Pressure and the effective electron mass of Pb3SeO6 (Cmcm): locating a target value

We want the effective electron mass of Pb3SeO6 (Cmcm) to be 0.486 mₑ, within 0.007 mₑ. The question is which pressure gives this. Calculations with r2SCAN+rVV10 in the unnamed code answer it. Calculations are available only at 0, 1.5, 3 and 6 GPa.

First, a run at 0 GPa. This gives 0.574 mₑ.

Since the first run sits at the end of the range and gives a value that is too high, only one direction is open. We try 1.5 GPa. This gives 0.523 mₑ.

A linear estimate from the last two runs gives about 2.6 GPa. The nearest available setting is 3 GPa. There we get 0.486 mₑ.

This is within the tolerance, so the search ends.